Here the question is at which biaxial strain in the (001) plane the band gap of CsF (rock salt) comes to 5.828 eV (within 0.010 eV). Calculations with r2SCAN in VASP provide the answer. Runs are available at 0, +1, +2 and +3 % and at no other settings.

At 0 %, the starting point, the result is 6.106 eV. Because the first run was already at a limit of the range and came out too high, the remaining choices all fall on one side. +1 % was next in line and produced 6.014 eV. The linear estimate based on the last two runs is about +3.0 %. Running at +3 %, the nearest setting on offer, gives 5.828 eV. The result falls within the tolerance, so this setting is the one we keep.